**Finding the biaxial strain in the (001) plane that gives TiSi (Cmmm) a target density**

At which biaxial strain in the (001) plane does the density of TiSi (Cmmm) come to 4.260 g/cm³, within 0.020 g/cm³? Calculations with PBE in GPAW answer the question. Runs exist only at the following settings: -1.5, 0, +1.5 and +3 %.

The first run, at 0 %, gives 4.307 g/cm³.

The value so far is too high. Since stretching a crystal usually lowers its density, the search moves to +1.5 %, which gives 4.231 g/cm³.

Between 0 % and +1.5 % the result passes the target of 4.260 g/cm³, but both values stay outside the tolerance and no further setting is available. The best result is 4.231 g/cm³, at +1.5 %. A straight line through the two results reaches the target at about +0.9 %.